It is to be found which of 9 crystals of two elements reaches a minimum direct gap of 3.4 eV to within 0.1 eV. For this, PBEsol calculations in the unnamed code are run on one candidate at a time.

The formation energy of each candidate, as known from earlier calculations, is listed in the following table.

```
candidate  structure  formation energy (eV/atom)
InP             R-3m                       -0.11
Si3Sn2            Cm                        0.12
ThO2            Pnma                       -3.83
CdS        NiAs type                       -0.52
In2O3           Pbcn                       -1.61
FeSe2           Pnnm                       -0.47
Ge3N4           P31c                       -0.16
Nb2S5           Pmmn                       -0.66
RuP4             P-1                       -0.53
```

Earlier results for crystals of two elements show that those with a higher formation energy mostly have a smaller minimum direct gap. This trend is used to guide the choice of candidates.

A first calculation was made for In2O3, giving 0.9 eV. Since the result was too low, ThO2 was chosen next for its lower formation energy of -3.83 eV/atom. A value of 3.4 eV was obtained. The target of 3.4 eV is met by this crystal, so the search is ended here.